**A target electron affinity among films with (110) faces**

The task is to pick, from 9 films with (110) faces, one with an electron affinity of 4.6 eV, allowing 0.1 eV either way. The electron affinity of each candidate is calculated with PBEsol+D3 in SIESTA 5.4.2, one at a time.

For each candidate, the mean nearest-neighbour distance is known from previous calculations. These values are collected here.

```
candidate      crystal structure    film  mean nearest-neighbour distance (Å)
In2Ge2O7(110)               C2/m  16.0 Å                                1.847
RbCl(110)              CsCl type   8.2 Å                                3.336
ZnO(110)             zinc blende   8.1 Å                                1.921
Zn2CdO3(110)              Cmc2_1  10.1 Å                                1.969
RbI(110)               CsCl type  18.5 Å                                3.755
Sn2IF3(110)                 Cmcm   4.1 Å                                2.319
AlAs(110)            zinc blende   4.1 Å                                2.417
CdTe(110)            zinc blende  13.8 Å                                2.770
ZnS(110)             zinc blende   9.6 Å                                2.291
```

To choose among the candidates, we relied on a trend seen in earlier results for films with (110) faces: a larger mean nearest-neighbour distance mostly goes with a smaller electron affinity.

1. Our first choice is Sn2IF3(110), with a calculated electron affinity of 2.8 eV.
2. That is too low. The next candidate should have a smaller mean nearest-neighbour distance, so we choose ZnO(110), with 1.921 Å, and obtain 4.4 eV.
3. From a linear estimate based on the last two results, a mean nearest-neighbour distance of about 1.871 Å should reach the target. The best match left is In2Ge2O7(110), at 1.847 Å, which gives 5.9 eV.

At this point the search comes to an end. The rule and the results so far call for a mean nearest-neighbour distance between 1.847 Å and 1.921 Å, but every candidate still untried lies outside that range. The closest value obtained was 4.4 eV, for ZnO(110).